Finding the shear strain between [1-100] and [11-20] that gives Hf (hcp) the density of states near the Fermi level we want

We run GPAW with PBEsol on Hf (hcp) and change the shear strain between [1-100] and [11-20] until the density of states near the Fermi level lands on 0.85 states/eV per atom, within 0.01 states/eV per atom. We can only run calculations at 0, +2.25, +4.5 and +6.75 %, so those are the settings we have to work with.

We start at +2.25 % and get 0.81 states/eV per atom.
We're below the target, but with a single run we can't tell which direction helps. So we run at 0 % and get 0.79 states/eV per atom.
The linear estimate from the last two runs puts the target at about +6.7 %. So we go to +6.75 %, the nearest setting we have, which gives 0.90 states/eV per atom.
We take a linear estimate through the last two runs: about +3.7 %. The nearest available setting, +4.5 %, gives 0.85 states/eV per atom.
We now hit 0.85 states/eV per atom within the tolerance, which finishes the search after four runs.